CsCdCl3 (cubic perovskite): finding the right biaxial strain in the (001) plane for a target mean nearest-neighbour distance

Task: tune the biaxial strain in the (001) plane until CsCdCl3 (cubic perovskite) has a mean nearest-neighbour distance of 2.804 Å, within 0.001 Å. All runs are PBEsol+D3 in GPAW 26.7.0. The available settings are limited to 0, +1.5, +3 and +4.5 %, and the answer must be sought among these.

The first run, at +1.5 %, gives 2.811 Å.

0 % is the next setting to try, since the current value is too high and stretching a crystal usually moves its atoms apart. It comes out at 2.804 Å. That is within the tolerance, so the search stops here after two runs.